Search over shear strain between [0001] and [11-20] for a wanted Fermi velocity of WMoN2 (P-3m1)

Runs with PBEsol in SIESTA 5.4.2 were made to find the shear strain between [0001] and [11-20] at which WMoN2 (P-3m1) had a Fermi velocity of 7.40 ×10⁵ m/s, within 0.02 ×10⁵ m/s. Calculations could be carried out only at 0, +1.8, +3.6 and +5.4 %.

A first calculation was made at 0 %. The result was 7.46 ×10⁵ m/s. A value that was too high came from the first run, which had used the setting at the end of the range. The search therefore continued with +3.6 % on the only side left, and this run gave 7.34 ×10⁵ m/s. A linear estimate from the last two runs put the target at about +1.8 %, so the next run was made at the nearest available setting, +1.8 %. It gave 7.43 ×10⁵ m/s. No setting satisfied the tolerance. The results for the neighbouring settings +1.8 % and +3.6 % enclosed the target of 7.40 ×10⁵ m/s, and the closer one was for +1.8 %, at 7.43 ×10⁵ m/s. A straight line through both results crossed the target at about +2.4 %.

All runs were recorded in the following table in the sequence in which they were made.

| strain (%) | mean Fermi velocity (×10⁵ m/s) |
|---|---|
| 0 | 7.46 |
| 3.6 | 7.34 |
| 1.8 | 7.43 |